This section follows a search for the biaxial strain in the (0001) plane that gives CoNiO2 (R-3m) a volume per atom of 9.92 Å³, within 0.03 Å³, the volume per atom being calculated with r2SCAN in the unnamed plane-wave code. At our disposal are runs at the settings 0, +1.2, +2.4 and +3.6 % and at no others, and it is within this set that the answer has to be found.

Starting at +2.4 %, one obtains 9.76 Å³. It is known that stretching a crystal usually gives it more volume. With the current value too low, this fixes the side on which the search must continue, and the run with +3.6 % returned 9.93 Å³. The result falls within the tolerance of the target, and the search is complete after two runs. The setting that gives exactly 9.92 Å³ lies, by interpolation between the runs, at about +3.53 %.